A search was made among 10 crystals that contain silicon for a minimum optical phonon frequency of 185.38 cm⁻¹, within 10.00 cm⁻¹, with each candidate calculated in turn using rSCAN in VASP.

Values of the volume per atom for each candidate were available from earlier calculations and are listed in the following table.

```
candidate     structure  volume per atom (Å³)
Si3Ge              P3m1                 20.72
SiGe3              P3m1                 22.16
HfPtSi     half-Heusler                 18.57
Si3Sn              P3m1                 23.52
NiSi2          fluorite                 12.99
CoSi2          fluorite                 12.49
SiSnC2            P-4m2                 12.90
HfSiC2             P3m1                 13.04
HfNiSi     half-Heusler                 15.75
SiGe               Pmma                 21.41
```

For crystals that contain silicon, previous results indicated that the volume per atom and the minimum optical phonon frequency mostly moved in opposite directions, those with a larger volume per atom having a lower minimum optical phonon frequency. This informed the selection. The search began with HfNiSi, which gave a minimum optical phonon frequency of 247.09 cm⁻¹. Being too high, the result led to the choice of HfPtSi, a crystal with a larger volume per atom of 18.57 Å³, which yielded 182.86 cm⁻¹. The crystal was therefore the one sought, and the search concluded.